Which share of Cu replaced by Ag sets the maximum zone-centre vibration frequency of LiCuS (P4_2/mmc) to a given value

Question: at what share of Cu replaced by Ag does the maximum zone-centre vibration frequency of LiCuS (P4_2/mmc) reach 372.3 cm⁻¹, within 5.0 cm⁻¹? I answered this with PET-OMAD-S calculations in UPET. There are no runs outside 0, 25, 50, 75 and 100 %, so intermediate settings cannot be checked.

A first run at 25 % yields 443.8 cm⁻¹. That is too high, and one run does not show which direction helps, so I ran 50 % as well: 424.9 cm⁻¹. Continuing in the same direction to 75 % gives 388.0 cm⁻¹. Right direction, too short. Going further, to 100 %, gives 369.1 cm⁻¹. That is within the tolerance of the target, so the search stops here after four runs. If exactly 372.3 cm⁻¹ is wanted, interpolating the runs gives roughly 95.8 %.

For reference, here are the runs in the sequence they were done.

| share replaced (%) | max. vibration at Γ (cm⁻¹) |
|---|---|
| 25 | 443.8 |
| 50 | 424.9 |
| 75 | 388.0 |
| 100 | 369.1 |